Adjustment of pressure to a target band gap in ZnSiN2 (P3m1)

The target is a band gap of 1.822 eV for ZnSiN2 (P3m1), with a tolerance of 0.009 eV. The pressure is varied between runs, each calculated with GLLB-SC in GPAW. The geometries on which these values rest were obtained by relaxation with PBE. At settings other than 0, 1.5, 3, 4.5 and 6 GPa, no runs could be done.

A first run is made at 0 GPa. It gives 1.735 eV.
The first run was made at one end of the available range of settings, and its value was too low. Only settings on one side therefore remain, and the next run, at 3 GPa, gives 1.816 eV.
With this value the tolerance is met, and the search is complete.